Calculations with MACE-MPA-0 in MACE are used to find the biaxial strain in the (001) plane at which the density of BP (zinc blende) matches 2.95 g/cm³, with a tolerance of 0.01 g/cm³. Runs were possible at -3, -1.5, 0, +1.5 and +3 % only, and the discussion below is confined to these settings.

As a starting point, the calculation at 0 % gives 2.99 g/cm³.

At +1.5 %, the calculation gives 2.95 g/cm³. This setting was selected because the preceding value was too high and because stretching a crystal usually lowers its density. The result at +1.5 %, 2.95 g/cm³, lies within the tolerance of the target, so that two runs suffice.